# A target band gap among crystals of two elements

Out of 12 crystals of two elements, one with a band gap of 1.823 eV is sought, within 0.100 eV. Each candidate is calculated in turn with r2SCANh in VASP. Before these calculations, the structures had been relaxed with PBE.

The mean atomic mass is already known for every candidate:

```
candidate           mean atomic mass (u)
SiTe2 (I-42d)                         94
SnO2 (P4_2/mnm)                       50
In2S3 (Imm2)                          65
ScN (P6_3/mmc)                        29
GeO2 (P4_2/mnm)                       35
InN (wurtzite)                        64
Si7Sn (P-43m)                         39
AlF3 (R-3c)                           21
TiO2 (Pnma)                           27
HgTe (zinc blende)                   164
ScN (NiAs type)                       29
InP (wurtzite)                        73
```

For crystals of two elements, earlier results show that the band gap is mostly smaller where the mean atomic mass is higher. This helps in choosing which candidate to try. The search starts with InP, which gives 1.444 eV. Since the value is too low, In2S3 is chosen next for its lower mean atomic mass, 65 u. It gives 1.785 eV. This is the crystal the search was aiming for.